Picking a crystal from crystals of three elements by its formation energy

Which of 12 crystals of three elements has a formation energy of -0.4779 eV/atom, within 0.0900 eV/atom? To find out, the formation energy is calculated with PBE in VASP, one candidate at a time. What earlier calculations tell us about the mean nearest-neighbour distance of the candidates is summarised in this table.

```
candidate         mean nearest-neighbour distance (Å)
AuSbO2 (R-3m)                                   2.114
AlInCu2 (P2/m)                                  2.645
Na2NiO2 (I4/mmm)                                1.965
TaNbB4 (Immm)                                   2.008
ZrMo4N5 (Immm)                                  2.145
Zn3Pt4Si3 (P2/m)                                2.468
ZrSi3O8 (Pm)                                    1.699
Al5AuW2 (P4/mmm)                                2.751
Fe2CoPt (Pmmm)                                  2.543
Mg2ZnO3 (C2/c)                                  2.119
TaSbO5 (Cc)                                     1.943
MgSiSb2 (I-42d)                                 2.672
```

For crystals of three elements, previous calculations show that those with a larger mean nearest-neighbour distance usually also have a higher formation energy, and the search makes use of this trend.

1. First in line is Mg2ZnO3, with a calculated formation energy of -2.2563 eV/atom.
2. That is too low, so the next candidate should have a larger mean nearest-neighbour distance: Al5AuW2, with 2.751 Å. It gives -0.0657 eV/atom.
3. Joining the last two results with a straight line points to a mean nearest-neighbour distance of about 2.632 Å. Among those still untried, AlInCu2 (2.645 Å) is nearest, and its result is 0.1017 eV/atom.
4. AlInCu2 breaks the rule of thumb by moving away from the target, so more than the mean nearest-neighbour distance must be at work. The search continues nonetheless. Being too high, the result points towards a smaller mean nearest-neighbour distance, so Zn3Pt4Si3 is tried next. Its mean nearest-neighbour distance is 2.468 Å, and it yields -0.5249 eV/atom.

The result sits close enough to the target to settle the matter, and the search ends with this crystal after four runs.